## Tuning the maximum zone-centre vibration frequency of Au8Sn (I4/mmm) through the share of Au replaced by Ag

For Au8Sn (I4/mmm), where does the maximum zone-centre vibration frequency hit 111 cm⁻¹, to within 1 cm⁻¹, as we vary the share of Au replaced by Ag? We find out with SevenNet-l3i5 in SevenNet 0.13.0. What we have to work with is a fixed set of settings, namely 0, 25, 50, 87.5 and 100 %.

The first run is at 25 %, and it comes out at 122 cm⁻¹. Too high, but one run alone doesn't show the direction, so we try 0 % next and get 111 cm⁻¹. That is within the tolerance of the target, so the search stops here.